At which biaxial strain in the (110) plane does the density of Al2Cu (I4/mcm) come to 4.510 g/cm³, within 0.010 g/cm³? This question is addressed by PBE+D4 calculations performed with CP2K. No settings other than 0, +1, +2 and +3 % were included in the calculations.

The first calculation, at +3 %, gives 4.387 g/cm³. The present value is too low. Because stretching a crystal usually lowers its density, the appropriate next setting is +1 %, and this yields 4.471 g/cm³. A linear estimate based on the last two runs places the target near +0.1 %. The closest setting available is 0 %, which yields 4.532 g/cm³. The search terminates without success. The settings 0 % and +1 %, which are neighbours in the available range, bracket 4.510 g/cm³ without either meeting the tolerance. Of these, 0 % comes closest, with 4.532 g/cm³, and linear interpolation suggests approximately +0.4 %.